The task is to find the biaxial strain in the (110) plane at which K2HgO2 (I4/mmm) has a mean nearest-neighbour distance of 2.2071 Å, within 0.0030 Å. Each trial is a PBEsol calculation in Quantum ESPRESSO. It should be borne in mind that the computations are limited to -3, -2, -1 and 0 %.

Starting at -3 %, the result is 2.1746 Å.

Our value is too low at this stage. Since stretching a crystal usually moves its atoms apart, the next setting to try is -2 %, and it gives 2.1909 Å.

A linear estimate from the last two runs puts the target at roughly -1.0 %. The nearest setting we can use is -1 %, and there the result is 2.2077 Å.

The value is now close enough to 2.2071 Å, and no further runs are needed.